Matching a required band gap across crystals of three elements

Which of the 12 crystals of three elements has a band gap of 1.0 eV, within 0.1 eV? To answer this, candidates were calculated one after another with HSE12 in VASP. The geometries were taken from earlier relaxations performed with PBEsol. The candidates and their known mean atomic masses are listed in the table below.

<table>
<tr><th>candidate</th><th>mean atomic mass (u)</th></tr>
<tr><td>In3AsP2 (P3m1)</td><td>80.2</td></tr>
<tr><td>In4TeS3 (Pm)</td><td>85.4</td></tr>
<tr><td>Al3AsP2 (P3m1)</td><td>36.3</td></tr>
<tr><td>HfPdSi (Pnma)</td><td>104.3</td></tr>
<tr><td>CrSbO3 (R3c)</td><td>44.4</td></tr>
<tr><td>In2TeS (Pmn2_1)</td><td>97.3</td></tr>
<tr><td>ScCrO3 (R3c)</td><td>29.0</td></tr>
<tr><td>BaNiO3 (P6_3mc)</td><td>48.8</td></tr>
<tr><td>CaAgSb (Pnma)</td><td>89.9</td></tr>
<tr><td>CrBiO3 (R3c)</td><td>61.8</td></tr>
<tr><td>Ga3AsP2 (P3m1)</td><td>57.7</td></tr>
<tr><td>Al3As2P (I-4m2)</td><td>43.6</td></tr>
</table>

For crystals of three elements, previous calculations indicate that those with a higher mean atomic mass mostly have a smaller band gap, and the next candidate was chosen on this basis.

ScCrO3 was calculated first, with a band gap of 5.4 eV. Since the value was too high, In2TeS was calculated next, its mean atomic mass of 97.3 u being higher. The result was 1.4 eV. A linear estimate based on the two latest results puts the target near a mean atomic mass of 104.1 u. The nearest remaining candidate is HfPdSi, with 104.3 u, which yielded 0.0 eV. The search was therefore concluded without a match. The results, taken together with the guiding rule, place the mean atomic mass of the sought crystal between 97.3 u and 104.3 u, whereas no remaining candidate lies in that interval. Of the crystals examined, In2TeS came nearest, with 1.4 eV.